Strain along [1-100] under uniaxial stress as a means of adjusting the volume per atom of NiCO3 (R-3c)

The question was at which strain along [1-100] under uniaxial stress the volume per atom of NiCO3 (R-3c) comes to 9.27 Å³, within 0.01 Å³. We answered it with MACE-MPA-0 calculations in MACE. The accessible settings are restricted to -1, 0, +1 and +2 %.

At 0 %, the first calculation gave 9.18 Å³.

So far the result is too low. It is known that stretching a crystal usually gives it more volume. The search therefore moves to +2 %. There the value is 9.27 Å³.

This meets the tolerance. In total, the search required two runs.